# Pressure and the lattice parameter a of Pd2GeBi (Cm)

For Pd2GeBi (Cm), which pressure gives a lattice parameter a of 6.9883 Å, within 0.0090 Å? Each run is a PBE calculation in VASP 6.6.1. Runs can be made only at 0, 2.5, 5 and 7.5 GPa. Settings in between cannot be run.

A first calculation at 0 GPa yields 7.0587 Å. Because pressure usually shortens the lattice parameters and the current value is too high, the next setting to try is 2.5 GPa. This yields 6.9935 Å. This lies within the tolerance. The search ends.